**Matching a desired Debye temperature among crystals that contain indium**

The task is to pick out, among 9 crystals that contain indium, one with a Debye temperature of 446.25 K, within 10.00 K. Each candidate is calculated in turn with r2SCAN in the unnamed code. Earlier calculations already provide the volume per atom of each candidate, listed in the table below.

| candidate | structure | volume per atom (Å³) |
|---|---|---|
| GaIn3N4 | P3m1 | 14.535 |
| LiIn2BiSe2 | I-4m2 | 30.061 |
| Ga2In2SbP3 | Cmm2 | 24.983 |
| Ga2InP3 | P6_3mc | 22.043 |
| GaIn2As2P | P3m1 | 25.672 |
| Sc3In2N5 | I4/mmm | 11.912 |
| Ga3InN4 | P-43m | 12.349 |
| AlInCu2Se4 | I-4 | 23.054 |
| LaInCu2O4 | C2/m | 15.905 |

The choice is guided by a trend seen in earlier results for crystals that contain indium: those with a larger volume per atom mostly have a lower Debye temperature.

The first candidate is Ga3InN4, and its Debye temperature comes out at 544.84 K. That is too high, so the next candidate should have a larger volume per atom: LaInCu2O4, with 15.905 Å³. It gives 290.23 K. Joining the last two results with a straight line points to a volume per atom of about 13.726 Å³. Among those still untried, GaIn3N4 (14.535 Å³) is nearest, and its result is 417.86 K. The search closes here with nothing found. The results so far, read together with the rule that guided each choice, place the wanted volume per atom between 12.349 Å³ and 14.535 Å³. No candidate left to try lies in that range, and the closest any result came was GaIn3N4's 417.86 K.